At which share of In replaced by Ga does the mean nearest-neighbour distance of In2AsN (Pmn2_1) come to 2.1786 Å, within 0.0100 Å? The following runs with PBE in Quantum ESPRESSO 7.5 settle this. Only the settings 0, 25, 50, 75 and 100 % can be used for runs.

We start at 0 % and obtain 2.3100 Å. With the first result too high and the first setting already at the edge of the range, there is only one direction left to search. Running 50 % next gives 2.1799 Å. This meets the target within the tolerance, and the search is complete after two runs.